### A crystal with a chosen defect formation energy among point defects in crystals that contain strontium

Which of these 8 point defects in crystals that contain strontium comes to a defect formation energy of 1.655 eV, within 0.100 eV? Each is calculated in turn with PET-MAD-S 1.6 using UPET. The table lists the maximum shift of a host atom of every candidate, taken from earlier calculations.

| candidate | crystal structure | defect | max. shift of a host atom (Å) |
|---|---|---|---|
| BaSrSi4 | P2/m | Si vacancy (site 1 of 2), cell of 23 atoms | 0.284 |
| SrCu2Sb2 | P4/nmm | Sr vacancy, cell of 29 atoms | 0.130 |
| SrCa3Pb12 | Im-3m | N interstitial, cell of 33 atoms | 0.059 |
| SrCd2Sb2 | P-3m1 | Sr vacancy, cell of 44 atoms | 0.117 |
| Sr4AuPt3As4 | Pmm2 | As vacancy (site 3 of 4), cell of 23 atoms | 0.269 |
| SrS2 | I4/mcm | S vacancy, cell of 23 atoms | 0.292 |
| Sr3Hg2 | P4/mbm | Sr vacancy (6-fold site), cell of 29 atoms | 0.173 |
| SrPd2 | cubic Laves | Sr vacancy, cell of 23 atoms | 0.525 |

The choice of candidate follows a pattern seen earlier for point defects in crystals that contain strontium. Where the maximum shift of a host atom is larger, the defect formation energy is mostly lower. First comes the Si vacancy in BaSrSi4, whose defect formation energy is 0.603 eV. The last value is too low. A smaller maximum shift of a host atom points to the Sr vacancy in Sr3Hg2, at 0.173 Å, which gives 1.633 eV. With a value this close to the target of 1.655 eV, this crystal is the answer, found after two runs.